Which of 13 crystals of space group P-6m2 that contain silver reaches a maximum zone-centre phonon frequency without LO shift of 182.75 cm⁻¹, within 20.00 cm⁻¹? To answer this, the maximum zone-centre phonon frequency without LO shift is computed with MACE-MPA-0 in MACE 0.3.16 for one candidate at a time. Each candidate's mean atomic mass is already known and serves as a guide. The values are listed below.

\begin{tabular}{lr}
\hline
candidate & mean atomic mass (u) \\
\hline
AlGaAg2O4 & 47 \\
Al2CuAgO4 & 36 \\
Li2NbAgO4 & 35 \\
InAg6Sn & 110 \\
Ag2AuSn & 133 \\
NbAg2AuO4 & 71 \\
Ag3BrCl2 & 79 \\
NiAg9 & 103 \\
GaInAg2O4 & 58 \\
Sc2AgAuO4 & 57 \\
AgSn3 & 116 \\
AlCo2Ag & 63 \\
Ag3Pd3Sn2 & 110 \\
\hline
\end{tabular}

Among crystals of space group P-6m2 that contain silver, earlier results show that those with a higher mean atomic mass mostly have a lower maximum zone-centre phonon frequency without LO shift. This guides the choice of the next candidate. The search starts with NbAg2AuO4, and the calculation gives 719.63 cm⁻¹. Since the result lies above the target, a crystal with a higher mean atomic mass is taken next: Ag2AuSn, at 133 u, which gives 137.27 cm⁻¹. The result falls short of the target, so the search moves to AgSn3, whose mean atomic mass of 116 u is lower. It gives 108.40 cm⁻¹. Here the rule of thumb fails: AgSn3 moves the result away from the target, showing that the mean atomic mass alone does not determine it. The workflow continues with another candidate. Since the result lies below the target, a crystal with a lower mean atomic mass is taken next: InAg6Sn, at 110 u, which gives 134.26 cm⁻¹. A straight line through the last two results puts the target at a mean atomic mass of about 99 u. Of the remaining candidates, NiAg9 comes closest with 103 u, and it gives 185.76 cm⁻¹. The result matches the target of 182.75 cm⁻¹ within the tolerance, so the search stops with this crystal.